Finding which of the 16 crystals that contain silicon has a transverse speed of sound of 2.297 km/s, within 0.070 km/s, meant calculating the candidates one after the other, which I did with PET-OMat-S in UPET 0.3.1. The mean atomic mass was known beforehand for all candidates, and I have listed it in the table below.

```json
[
  {"candidate": "SiGe (wurtzite)", "mean atomic mass (u)": 50.4},
  {"candidate": "RuMoSi (P-62m)", "mean atomic mass (u)": 75.0},
  {"candidate": "Ni2AuPtSi2 (P3m1)", "mean atomic mass (u)": 94.3},
  {"candidate": "Mo3SiC4 (P-43m)", "mean atomic mass (u)": 45.5},
  {"candidate": "TiNbSi4 (F222)", "mean atomic mass (u)": 42.2},
  {"candidate": "SiGe (P-6m2)", "mean atomic mass (u)": 50.4},
  {"candidate": "Zr3TiSi4Ge4 (C222)", "mean atomic mass (u)": 60.4},
  {"candidate": "ZrNiSi4 (R-3m)", "mean atomic mass (u)": 43.7},
  {"candidate": "CoPtSi (half-Heusler)", "mean atomic mass (u)": 94.0},
  {"candidate": "Ta2NiRuSi2 (R-3m)", "mean atomic mass (u)": 96.3},
  {"candidate": "FeCo3Si3Ge (R3)", "mean atomic mass (u)": 48.7},
  {"candidate": "Co6Pt2SiGe3 (P3m1)", "mean atomic mass (u)": 82.5},
  {"candidate": "Pt4SiGe (P4/mmm)", "mean atomic mass (u)": 146.8},
  {"candidate": "Co3Mo3Si2Sn2 (Pm)", "mean atomic mass (u)": 75.8},
  {"candidate": "Si5Pb (P-1)", "mean atomic mass (u)": 57.9},
  {"candidate": "Ni3Ru2Si10 (I4/mmm)", "mean atomic mass (u)": 43.9}
]
```

Among crystals that contain silicon, a higher mean atomic mass has mostly gone with a lower transverse speed of sound in earlier results, which helped decide which candidate to try.

The first candidate was Pt4SiGe, with a transverse speed of sound of 1.947 km/s.

The value fell short, so I went on to Ta2NiRuSi2, whose mean atomic mass of 96.3 u is lower. It came out at 2.292 km/s.

That matches 2.297 km/s, so this crystal is the one the search was after.